# Adjustment of the mean nearest-neighbour distance of Pb3SeS2 (I4/mmm) by variation of the strain along [001] under uniaxial stress

The question is at which strain along [001] under uniaxial stress the mean nearest-neighbour distance of Pb3SeS2 (I4/mmm) reaches 2.9624 Å, within 0.0010 Å. It is answered by PET-OMAD-S calculations in UPET. Runs can be performed at the following settings only: 0, +0.5, +1 and +1.5 %.

First, 0 % is tried. This gives 2.9457 Å. Because stretching a crystal usually moves its atoms apart, a value that is too low indicates on which side the next setting should lie. The setting +0.5 % was taken and yielded 2.9549 Å.

The linear estimate from the last two runs is about +0.91 %. At +1 %, the closest setting available, 2.9626 Å is obtained. This result is accepted, as it falls within the tolerance of the target. The search required three runs.